The target is a volume per atom of 5.8 Å³, within 0.5 Å³, and the candidates are 9 crystals that contain hydrogen. Calculations with PBE in VASP are run for one of them at a time. The mean atomic mass is already known for each candidate, as listed below.

| candidate | mean atomic mass (u) |
|---|---|
| TiBeH2 (P4/mmm) | 15 |
| PbBiH3 (P6mm) | 84 |
| Be2H3 (Fd-3m) | 4 |
| Ca3PtH2 (P6_3/mmc) | 53 |
| MgIr2H2 (P-3m1) | 82 |
| MoH3 (Pm-3n) | 25 |
| Hf2H5 (I4/mmm) | 52 |
| Cu2H (R-3m) | 43 |
| SnH7 (Fm-3m) | 16 |

Earlier results for crystals that contain hydrogen show that those with a higher mean atomic mass mostly have a larger volume per atom, and this guides the choice. The first candidate is SnH7, and its volume per atom comes out as 6.4 Å³. We are above the target, so we move to a lower mean atomic mass and take TiBeH2 (15 u). The result is 7.3 Å³. TiBeH2 did not behave as the rule of thumb predicts, since its result moved away from the target. So the mean atomic mass is not everything, and we continue. We are above the target, so we move to a lower mean atomic mass and take Be2H3 (4 u). The result is 5.6 Å³. So this is the crystal in question, and no further candidates need to be checked.